Here 8 crystals of space group P-6m2 are screened for a c-axis lattice thermal conductivity at 300 K of 33 W/(m K), with a tolerance of 1 W/(m K), by calculating one candidate after the other with PET-OMat-S in UPET. Below are the candidates together with their mean atomic mass, which is known already.

| candidate | mean atomic mass (u) |
|---|---|
| LaLuO3 | 72 |
| LaScO3 | 46 |
| ScGaIn2O6 | 44 |
| MgZnO2 | 30 |
| AlGaIn2O6 | 42 |
| BaLiAs | 73 |
| GeSn | 96 |
| SiGe | 50 |

For crystals of space group P-6m2, earlier results show that the c-axis lattice thermal conductivity at 300 K is mostly lower where the mean atomic mass is higher, so the search follows that trend. ScGaIn2O6 was calculated first and gives a c-axis lattice thermal conductivity at 300 K of 8 W/(m K). Being too low, this calls for a candidate with a mean atomic mass that is lower. MgZnO2, at 30 u, gives 33 W/(m K). Since this meets the target value 33 W/(m K), the search is finished.